## WTe2 (R3m): the number of layers that gives the wanted minimum direct gap

Calculations with rVV10 in the unnamed plane-wave code are used to find the number of layers at which WTe2 (R3m) has a minimum direct gap of 1.02 eV, to within 0.01 eV. No settings other than 1, 2, 3 and 4 layers were considered in the runs.

At 2 layers, the first run yields 0.95 eV. This is too low, and the direction of the required change is not known from one run, so a second run is made at 3 layers. It gives 0.89 eV. The value moved away from the target with the last step. The setting is taken to the other side, to 1 layer, and gives 1.02 eV. This result lies within the tolerance, so no further runs are made.

Each run described above is listed in the table, in order of execution.

```
layers  minimum direct gap (eV)
2                          0.95
3                          0.89
1                          1.02
```